To find the biaxial strain in the (0001) plane that brings the in-plane stress of Co3NiGe4 (R3) to -2.787 GPa, within a tolerance of 0.500 GPa, a sequence of PBEsol calculations was run with Quantum ESPRESSO 7.5. In practice this question can only be addressed at -1.6, -0.8, +0.8 and +1.6 %, since these are the only settings at which runs are possible.

The opening run is made at +1.6 % and returns 4.734 GPa.

The result so far was too high, and since more stretching needs more tensile stress, the next run used -0.8 %, which gave -2.616 GPa.

The result is therefore close enough to the target, and the search concluded after two runs.